In this section, the pressure was sought at which the lattice parameter a of Lu2TlAg (Heusler) reached 7.063 Å to within 0.008 Å. The runs were made with PET-MAD-S 1.6 in UPET. Calculations could be performed at 0, 1.5, 3, 4.5 and 6 GPa, and at these settings alone.

At 0 GPa, the first calculation yielded 7.222 Å. The value obtained so far was too high. Since pressure usually shortens the lattice parameters, the next run used 1.5 GPa, which gave 7.175 Å.

By a linear estimate through the last two points, the target lay at about 5.1 GPa. At 4.5 GPa, the nearest setting that could be used, the result was 7.094 Å. A linear estimate from the last two runs placed the target near 5.6 GPa. The run was made at the nearest available setting, 6 GPa, and gave 7.059 Å. With this value inside the tolerance, the search was complete after four runs.